# Finding a crystal with a set band gap among crystals that contain lanthanum

We are looking among 8 crystals that contain lanthanum for one with a band gap of 2.2 eV, to within 0.2 eV. Each candidate is calculated separately with optB88-vdW in SIESTA 5.4.2. The table below lists the formation energy of each candidate, taken from earlier calculations.

| candidate | structure | formation energy (eV/atom) |
|---|---|---|
| La6GaIn8Ge | I4/m | -0.591 |
| La2MgP2Te | P-6m2 | -1.104 |
| LiLaH2F2 | R3m | -2.254 |
| LaLuAl2O6 | R32 | -3.633 |
| LaIn | CsCl type | -0.511 |
| La2Hg3Pt3 | Amm2 | -0.873 |
| LaYO3 | C2/m | -3.840 |
| La2In3Pt3 | Amm2 | -0.698 |

A useful guide for crystals that contain lanthanum: in earlier results, a higher formation energy mostly came with a smaller band gap. We choose candidates with this in mind.

Our first calculation is for LaYO3: 3.9 eV. To bring the value down we choose a higher formation energy: LiLaH2F2 has -2.254 eV/atom and gives 2.6 eV. That is too high, so next we take a crystal with a higher formation energy: La2MgP2Te, whose formation energy is -1.104 eV/atom. It gives 1.3 eV. Closing this search with no result. The formation energy we need lies between -2.254 eV/atom and -1.104 eV/atom, judging from the results and from the rule we used to choose candidates. There is no candidate left untried in that range. Our best result was 2.6 eV, obtained for LiLaH2F2.